The aim is to find the share of As replaced by P that brings the volume per atom of GaAlAs2 (Pmn2_1) to 20.2 Å³, within 0.1 Å³. Each run is a PBEsol calculation in Quantum ESPRESSO. For reference, the available settings are 0, 25, 50, 75 and 100 %, and no others.

A first run is made at 25 %. The result is 22.1 Å³. This is too high. One run does not show which way to go, so a second run is made at 0 %. It gives 22.8 Å³. A straight line through the last two runs reaches the target at about 93 %. The nearest available setting is 100 %, which gives 20.3 Å³. That is close enough to the target of 20.2 Å³, and the search stops here.

The following table gathers these runs in the sequence in which they were performed.

```
share replaced (%)  volume per atom (Å³)
25                                  22.1
0                                   22.8
100                                 20.3
```